Take 11 crystals of space group Pnma. We're looking for a formation energy of −2.188 eV/atom, to within 0.080 eV/atom. We compute one candidate at a time, with PET-OMat-S in UPET 0.3.1.

First, the mean nearest-neighbour distance of each candidate. These come from earlier calculations.

```
candidate  mean nearest-neighbour distance (Å)
AlNi                                    2.4548
CsSrBr3                                 3.1853
CoAs                                    2.3107
CsBaBr3                                 3.3254
Pt2Ge                                   2.4795
YPt                                     2.8905
SrH2                                    2.4780
GaIr                                    2.5433
Co3C                                    1.9447
Ni2Ge                                   2.3851
Pd2Ge                                   2.5083
```

For crystals of space group Pnma, a larger mean nearest-neighbour distance mostly goes with a lower formation energy. That is what earlier results show. So it guides our choice. First candidate: Ni2Ge. Result: −0.303 eV/atom. That's above the target. We go for a larger mean nearest-neighbour distance: CsBaBr3, with 3.3254 Å. Result: −2.183 eV/atom. Good. This is the crystal we wanted.